## Choice of biaxial strain in the (0001) plane to reach a specified basal-plane product of resistivity and mean free path for Ru (hcp)

The aim is to find the biaxial strain in the (0001) plane at which the basal-plane product of resistivity and mean free path of Ru (hcp) reaches 5.467 ×10⁻¹⁶ Ω m², to within 0.020 ×10⁻¹⁶ Ω m². This is answered with PBEsol calculations in Quantum ESPRESSO 7.5. The set of permitted settings is limited to 0, +1, +2 and +3 %, and any run must use one of these.

The search begins at 0 %, where the value is 5.145 ×10⁻¹⁶ Ω m². Next is +2 %, which gives 5.340 ×10⁻¹⁶ Ω m². It was chosen because the first run, at an extreme of the range, gave a value below the target, so only one side of the range was left to search. A straight line through the last two runs reaches the target at about +3.3 %. The nearest available setting is +3 %, which gives 5.468 ×10⁻¹⁶ Ω m². The search therefore stops at +3 %, where the value of 5.468 ×10⁻¹⁶ Ω m² meets the target of 5.467 ×10⁻¹⁶ Ω m². In all, three runs were needed.